The aim is to find the biaxial strain in the (10-10) plane giving NaNbS2 (P6_3/mmc) an in-plane stress of 4.7 GPa, accurate to 0.5 GPa. Each run is a PBEsol calculation in SIESTA 5.4.2. Any answer must be taken from the settings that can actually be run, which are -3, -1.5, +1.5 and +3 %.

Starting at -1.5 %, the result is -2.7 GPa. So far the result is too low, and we know that more stretching needs more tensile stress. That points to +1.5 % as the next setting. It gives 2.4 GPa. The linear estimate based on the last two results is about +2.9 %, so the next run is at +3 %, the nearest available setting. It gives 4.5 GPa. The result lies within the tolerance, which ends the search after three runs.